Calculations with PBE0@PBE in GPAW were made, one candidate at a time, to find which of 11 crystals of space group Cm that contain sulfur had a minimum direct gap of 0.998 eV within 0.060 eV. The crystal structures had been relaxed with PBE+D3(BJ) beforehand. The table below lists the known mean atomic mass of each candidate.

| candidate | mean atomic mass (u) |
|---|---|
| Bi2Sb2Te4SeS | 128.3 |
| Sn2Se3S | 84.4 |
| Mo4Se7S | 80.7 |
| Mo2SeS3 | 61.2 |
| Hf3Se2S4 | 91.3 |
| W3MoSe4S4 | 91.0 |
| In2Sb2Te3S3 | 95.2 |
| Sn4Se3S5 | 72.7 |
| Hf2Se3S | 104.3 |
| Zr4Se3S5 | 63.5 |
| W2SeS3 | 90.5 |

Previous results for crystals of space group Cm that contain sulfur indicated that the minimum direct gap mostly fell as the mean atomic mass rose, those with a higher mean atomic mass having a smaller minimum direct gap. The search followed this. First, Mo4Se7S was calculated: 2.267 eV. Too high, so the search moved to a higher mean atomic mass, choosing Bi2Sb2Te4SeS at 128.3 u. It gave 1.042 eV. Its result matched 0.998 eV within the tolerance, which made it the crystal looked for.